We search for the biaxial strain in the (100) plane that brings the volume per atom of SiBr4 (P2_1/c) to 33.91 Å³, with a tolerance of 0.04 Å³. Each run uses r2SCAN+D3(BJ) in VASP 6.6.1. The choice of settings is limited to 0, +0.5, +1 and +1.5 %.

We start at 0 % and obtain 33.42 Å³.

The value so far is too low. Since stretching a crystal usually gives it more volume, the next run uses +1 %. It gives 33.92 Å³. The deviation from the target of 33.91 Å³ is within the tolerance, so no further runs are needed.